For Ba2TiSnO6 (P4/mmm), which biaxial strain in the (001) plane gives a density of 6.67 g/cm³, within 0.01 g/cm³? Each run is a PBE calculation in VASP 6.6.1. Runs can be made only at -3, -2, -1 and 0 %. Settings in between cannot be run.

A first calculation at -1 % yields 6.50 g/cm³. Because stretching a crystal usually lowers its density and the current value is too low, the next setting to try is -3 %. This yields 6.67 g/cm³. The result is close enough to the target 6.67 g/cm³. No further run is needed.